Progress report: strain along [100] under uniaxial stress and the band gap of SiGe3 (C2/m)

The aim of this search is the strain along [100] under uniaxial stress that brings the band gap of SiGe3 (C2/m) to 0.629 eV within 0.005 eV. All runs use r2SCAN in VASP 6.6.1. My runs are restricted to 0, +0.5, +1 and +1.5 %.

I started at 0 %, which gives 0.654 eV.

Since the first value, taken at one end of the available settings, was too high, the remaining candidates all lie on a single side. Next comes +0.5 %, and it gives 0.629 eV. This result lies within the tolerance, and I ended the search at this point.